We search for the pressure at which the volume per atom of ZrTi4N5 (Immm) reaches 9.641 Å³ within 0.010 Å³, using PBEsol calculations in Quantum ESPRESSO. The available settings are limited to 0, 1.5, 3 and 6 GPa.

A first run at 0 GPa gives a value of 9.841 Å³. We know that pressure lowers the volume per atom. As the present value is too high, the search continues with 3 GPa and obtains 9.742 Å³. The last two runs define a straight line that meets the target at about 6.1 GPa. We therefore calculate at 6 GPa, the nearest option, which gives 9.647 Å³. This value is within the tolerance, which ends the search.